Among 9 crystals that contain silicon, one with a shear modulus of 95.1 GPa (tolerance 3.0 GPa) is sought. Candidates are calculated one after the other with PET-OMAD-S in UPET. For each candidate, the volume per atom is already known from previous calculations. The values are:

```
candidate   structure  volume per atom (Å³)
InAg6Si        P4/mmm                  16.9
Ti2TaNbSi8       Amm2                  14.2
BaSi2          P4_332                  24.8
Si5Ge2Sn3         R3m                  24.4
SiAs2            Pa-3                  18.3
ZrSiGeC          P3m1                  18.1
HfTiSi4          Amm2                  14.9
NbW2Si6          Fmmm                  13.7
LuPtSi           Pnma                  17.5
```

In earlier results for crystals that contain silicon, crystals with a larger volume per atom were mostly found to have a lower shear modulus. This is taken into account when selecting the next candidate.

1. The first candidate is InAg6Si, and its shear modulus comes out as 21.1 GPa.
2. This is too low, so a crystal with a smaller volume per atom is next: NbW2Si6, whose volume per atom is 13.7 Å³. It gives 148.0 GPa.
3. A straight line through the last two results places the target at a volume per atom of about 15.0 Å³. The closest remaining candidate is HfTiSi4 (14.9 Å³), which gives 94.2 GPa.

This crystal is the one sought, and the search ends with three runs in total.